At which biaxial strain in the (001) plane does the volume per atom of Co2NiCu3Ir2 (P1) reach 12.367 Å³, to within 0.020 Å³? We answer this with MACE-MPA-0 calculations in MACE 0.3.16. Keep in mind that runs can be done only at -0.8, 0, +0.8 and +1.6 %.

Starting at −0.8 %, we get 12.249 Å³. Our value is too low. It is known that stretching a crystal usually gives it more volume. Following that, we try 0 % and obtain 12.379 Å³. This meets the target of 12.367 Å³ within the tolerance, so no further runs are needed. In total the search took two runs. By interpolation, the setting for exactly 12.367 Å³ is about −0.074 %.